**Finding the biaxial strain in the (001) plane that gives WMoSe2S2 (Pm) the wanted density**

Question: which biaxial strain in the (001) plane brings the density of WMoSe2S2 (Pm) to 7.651 g/cm³, within 0.020 g/cm³? We use PBE+D3(BJ) calculations in VASP 6.6.1 to find out. Pick the setting from this list: -1.5, 0, +1.5 and +3 %. Other values cannot be run.

Run 1 is at 0 %. We get 7.487 g/cm³. The current value is too low. Because stretching a crystal usually lowers its density, the next setting is −1.5 %. This run gives 7.653 g/cm³. That meets the target of 7.651 g/cm³. No more runs are needed.